The goal is a longitudinal speed of sound of 3.84 km/s for CdSe (zinc blende), give or take 0.03 km/s. The question is what share of Se replaced by S gets there. We use PBEsol calculations in VASP 6.6.1 to find out. Runs were possible at a fixed set of settings only. These were 0, 25, 50, 75 and 100 %.

A first calculation at 0 % gives 3.61 km/s. The search began at an extreme setting. The result came out too low. Only settings on one side can raise it, so 25 % is next. The new value is 3.72 km/s.

Draw a straight line through the last two points. It reaches the target near 52 %. At 50 %, the nearest option, the result is 3.86 km/s. That is within the tolerance, and the search ends.